Using PBE in Quantum ESPRESSO 7.5, I looked for the share of Ga replaced by Al that brings the band gap of Ga3InO6 (R3) to 3.6 eV, to within 0.1 eV. I should say that runs are possible at 0, 33.3, 66.7 and 100 % and at nothing in between.

Starting at 33.3 %, the result was 2.4 eV.

This is below the target, but a single run doesn't show which way to move. A second run at 66.7 % gave 2.9 eV.

That is an improvement, but not yet enough, so the next setting was 100 %, further in the same direction. It gave 3.5 eV.

This result is close enough to 3.6 eV, so no further runs are needed. The search took three runs in total.